A crystal with a prescribed volume per atom from among crystals that contain oxygen

Among 9 crystals that contain oxygen, I looked for one with a volume per atom of 16.058 Å³ within 0.300 Å³, calculating the volume per atom with r2SCAN in the unnamed code for one candidate at a time.

I list below the mean atomic mass of each candidate, which is known in advance.

| candidate | mean atomic mass (u) |
|---|---|
| MgSn2O3 (P3m1) | 51.62 |
| Zr4Ti3SnO16 (Pmm2) | 36.80 |
| CdO (rock salt) | 64.20 |
| Lu3NbO7 (Cmcm) | 66.35 |
| ZrTi2O (Cmmm) | 50.74 |
| BaSiO3 (cubic perovskite) | 42.68 |
| ZrFe2PbO6 (R32) | 50.61 |
| CeSnO4 (P4/mmm) | 53.80 |
| NdSiO (R-3m) | 62.77 |

For crystals that contain oxygen, previous results indicate that the volume per atom is mostly larger when the mean atomic mass is higher. This guided my selection. The first candidate was BaSiO3, for which I obtained a volume per atom of 10.893 Å³. Since the result is below the target, the next candidate was NdSiO, with a higher mean atomic mass of 62.77 u. This gave 18.842 Å³. A straight line through the last two results puts the target at a mean atomic mass of about 55.73 u. Of the remaining candidates, CeSnO4 comes closest, at 53.80 u, and it gave 12.238 Å³. After three runs, the search ends without a match. The results so far, together with the rule that guided the search, place the wanted crystal at a mean atomic mass between 53.80 u and 62.77 u, yet none of the untried candidates falls in that interval. The closest value I obtained was 18.842 Å³, for NdSiO.